Target volume per atom for Al2O3 (R3m): scan of strain along [0001] under uniaxial stress

The volume per atom of Al2O3 (R3m) is to reach 8.669 Å³ within 0.010 Å³. The strain along [0001] under uniaxial stress needed is found by calculations with rigid-ion Morse in LAMMPS. The available settings are limited to -2.4, -1.2, 0, +1.2 and +2.4 %.

The first run, at 0 %, gives 8.787 Å³. Current value: too high. Because stretching a crystal usually gives it more volume, the search moves to -1.2 % and obtains 8.728 Å³. A straight line through the last two results points to about -2.4 %. The nearest setting, -2.4 %, gives 8.673 Å³. That matches 8.669 Å³ within tolerance, and the search stops here, after three runs.

The runs described above, in order:

| strain (%) | volume per atom (Å³) |
|---|---|
| 0 | 8.787 |
| -1.2 | 8.728 |
| -2.4 | 8.673 |